Runs with PBE in VASP search for the biaxial strain in the (100) plane that brings the maximum zone-centre phonon frequency without LO shift of Al4SbAs3 (Pmm2) to 369.2 cm⁻¹, within 0.5 cm⁻¹. The available settings are -2.4, -1.6, -0.8 and 0 %, and nothing in between can be run.

At 0 %, the first result is 362.4 cm⁻¹. Run one took an extreme setting and fell short. Settings on one side are all that is left. Trying -1.6 % gives 369.0 cm⁻¹. Here the search ends, since the result is within the tolerance.